Using CP2K 2026.2 and LDA, the ionisation energy of 10 films that contain sulfur is calculated one candidate at a time until a value of 4.9 eV within 0.1 eV is found. Structural relaxation had been carried out separately, with PBEsol, prior to these calculations. The band gap of each candidate is known from earlier calculations and is listed below.

```
candidate	crystal structure	film	band gap (eV)
GaCuSeS(010)	Cc	3.8 Å	1.95
Na3AsS4(001)	I-43m	7.0 Å	2.00
MgCdSeS(11-20)	R3m	8.3 Å	2.02
PbSO3(001)	Pnma	13.5 Å	3.27
HgGeS(11-20)	–	9 Å, Ge at the surface	0.44
CaZrS3(010)	Pnma	3.7 Å	2.04
Zn4SeS3(010)	Cm	9.6 Å	2.34
LaSO(110)	Cmce	5.4 Å	1.93
Hg5Se2S3(11-20)	R3m	6.4 Å	1.06
Na3PS4(001)	I-43m	17.3 Å	2.13
```

A trend is known from earlier results for films that contain sulfur: a larger band gap mostly goes with a higher ionisation energy. It is applied here to guide the choice. For Zn4SeS3(010), the first candidate, an ionisation energy of 6.0 eV is obtained. A smaller band gap is sought because the last value is too high. The candidate Hg5Se2S3(11-20) (1.06 eV) is taken and gives 5.7 eV. As the last value lies above the target, HgGeS(11-20), with a smaller band gap of 0.44 eV, follows. It yields 4.9 eV. The crystal sought is thereby found, and no further candidates are examined.